In this example we search 13 crystals that contain zinc for one with a mean nearest-neighbour distance of 1.8557 Å, within 0.0300 Å. Each candidate's mean nearest-neighbour distance is calculated in turn with SevenNet-0 in SevenNet. The following table gives the mean atomic mass of each candidate. These values are already known.

| candidate | mean atomic mass (u) |
|---|---|
| ZnSnO2 (Pm) | 54.0 |
| ZnAlGaO4 (Imma) | 32.3 |
| ZnSnO3 (R3c) | 46.4 |
| EuZn2AsP (P3m1) | 77.7 |
| Mg3ZnSe4 (Cmmm) | 56.8 |
| ZnSnP2 (I-42d) | 61.5 |
| Zn2CdCuO4 (Pm) | 46.3 |
| ZnCd3S4 (P-43m) | 66.4 |
| TiZn2SnO6 (R3) | 39.3 |
| K2ZnS2O6 (R-3m) | 27.6 |
| Zn7HgTe8 (Pm) | 104.9 |
| Zn2Al3GaO8 (R-3m) | 29.2 |
| ZnHgSeS (P3m1) | 94.3 |

Among crystals that contain zinc, a higher mean atomic mass has mostly gone with a larger mean nearest-neighbour distance in earlier results, and this helps us decide what to try next. Our first calculation is for Mg3ZnSe4, and it gives 2.7271 Å. The result is above the target, so the next candidate should have a lower mean atomic mass. We choose Zn2Al3GaO8, with 29.2 u, and get 1.9471 Å. Too high. Following the rule of thumb, we move to a lower mean atomic mass and try K2ZnS2O6 (27.6 u), which gives 1.8551 Å. That is close enough to the target of 1.8557 Å, so the search ends with this crystal.